# Setting the lattice parameter a of RuPbBi2O6 (Pmm2) by varying the pressure

At which pressure does the lattice parameter a of RuPbBi2O6 (Pmm2) reach 3.7303 Å, within 0.0100 Å? Calculations with PBEsol in the unnamed plane-wave code answer this. Runs can only be done at 0, 4, 8 and 12 GPa. Nothing in between is available.

A first run at 0 GPa gives a value of 3.9450 Å. We know that pressure usually shortens the lattice parameters. With the value so far too high, the next setting to try is 8 GPa. It gives 3.7642 Å. The last step went the right way but not far enough, so the next run is at 12 GPa. It gives 3.7338 Å. The target of 3.7303 Å is met within the tolerance, and the search finishes after three runs.